We are given 10 crystals of space group R3m. We look for one whose basal-plane product of resistivity and mean free path equals 8.392 ×10⁻¹⁶ Ω m² to within 0.200 ×10⁻¹⁶ Ω m². Each candidate is calculated separately with PBEsol in Quantum ESPRESSO. Earlier calculations give the volume per atom of each candidate. The table below lists these values.

| candidate | volume per atom (Å³) |
|---|---|
| TaVMoC2 | 11.2 |
| TaNbCN | 10.8 |
| Ti2AlC | 13.6 |
| ZrHfC | 16.4 |
| NbVCN | 9.8 |
| Ti2GaN | 12.7 |
| HfTiN2 | 13.1 |
| GaInSbN | 21.4 |
| TaNbMoC2 | 12.1 |
| ZrTiC | 14.7 |

Among crystals of space group R3m, a larger volume per atom mostly goes with a larger basal-plane product of resistivity and mean free path. This is known from earlier results. It helps us choose the next candidate. We start with Ti2GaN. The calculation gives 13.414 ×10⁻¹⁶ Ω m². Too high. Next comes TaNbCN, with a smaller volume per atom of 10.8 Å³. It yields 6.765 ×10⁻¹⁶ Ω m². A straight line through the last two results puts the target at a volume per atom of about 11.3 Å³. Of the remaining crystals, TaVMoC2 comes nearest, with 11.2 Å³. It gives 8.501 ×10⁻¹⁶ Ω m². This is within the tolerance. So this crystal is the one we were looking for.